**Density of Cu2PbO2 (C2/c) as a function of biaxial strain in the (010) plane**

The aim is to find the biaxial strain in the (010) plane at which Cu2PbO2 (C2/c) has a density of 7.783 g/cm³, within 0.006 g/cm³. Method: PBE in VASP 6.6.1. The search is limited to -2.25, -1.5, -0.75 and 0 %, as runs at other settings are not possible.

The search starts at 0 %, with a result of 7.708 g/cm³. -0.75 % comes next, because stretching a crystal usually lowers its density and the value so far is too low. It gives 7.746 g/cm³. By a straight line through the last two points, the target lies at about -1.48 %. -1.5 % is the nearest setting and gives 7.786 g/cm³. That result is close enough to 7.783 g/cm³. The search stops after three runs.